We look for the pressure that brings the change in volume per atom of Ge5Te3Se2 (R-3m) to −2.377 %, allowing a tolerance of 0.100 %. The calculations use PBEsol in VASP. Calculations are available only at 0.5, 1, 1.5 and 2 GPa, so the answer has to be one of these settings.

The search opens with a run at 0.5 GPa, which gives −0.811 %. Too high at the outermost setting: the remaining candidates all lie on one side. Moving to 1 GPa, we obtain −1.591 %. A straight line through the last two runs reaches the target at about 1.50 GPa. The nearest available setting is 1.5 GPa, which gives −2.336 %. That is close enough to −2.377 %, and the search stops after three runs.